Find the number of layers at which WS2 (P6_3/mmc) has an ionisation energy of 5.958 eV, within 0.030 eV. The runs use HSE06@PBE in GPAW. The structures had been relaxed beforehand with a different method, PBE+D3(BJ). The available settings are limited to 1, 2, 3 and 4 layers.

At 2 layers, the first run gives 5.481 eV. The value is below the target, but one point gives no direction. A second run at 4 layers gives 5.269 eV.

That went the wrong way, so the next setting is 1 layer, across from the earlier runs. It yields 5.947 eV. This matches 5.958 eV within the tolerance, which ends the search.

All runs described above appear in the table below, in the sequence in which they were carried out.

\begin{tabular}{lr}
\hline
layers & ionisation energy (eV) \\
\hline
2 & 5.481 \\
4 & 5.269 \\
1 & 5.947 \\
\hline
\end{tabular}